**Finding the shear strain between [001] and [110] at which GaAs (zinc blende) reaches a target mean nearest-neighbour distance**

The mean nearest-neighbour distance of GaAs (zinc blende) is to reach 2.4201 Å, within 0.0020 Å, by a suitable choice of shear strain between [001] and [110]. Calculations with bond-order in LAMMPS 22 Jul 2025 find it. Runs are possible only at 0, +2.25, +4.5 and +6.75 %.

At 0 %, the first run gives 2.4526 Å.

Since the first run sat at the end of the range and came out too high, the search can move in one direction only. Step: +2.25 %, giving 2.4411 Å.

Drawing a straight line through the last two points puts the target near +6.4 %. We run the nearest setting, +6.75 %, and get 2.4195 Å.

This matches 2.4201 Å within the tolerance, which ends the search.